Runs at different values of the biaxial strain in the (001) plane were performed with PET-OMAD-S in UPET 0.3.1 in order to bring the mean nearest-neighbour distance of SiC (Amm2) to 1.8037 Å, within 0.0010 Å. Runs are possible at 0, +1, +2 and +3 % only, and no other settings were considered.

The first calculation, at 0 %, gives 1.7837 Å. Because stretching a crystal usually moves its atoms apart, and the current value is too low, the search was moved to +1 %. There, 1.7906 Å was obtained. Assuming a linear dependence between the last two points, the target would be reached at about +2.9 %. At +3 %, the nearest setting available, 1.8036 Å is obtained. Since the deviation from 1.8037 Å is within the tolerance, this setting was accepted and the search was terminated after three runs.

For reference, the full sequence of runs is provided in the table that follows.

```
strain (%)  mean nearest-neighbour distance (Å)
0                                        1.7837
1                                        1.7906
3                                        1.8036
```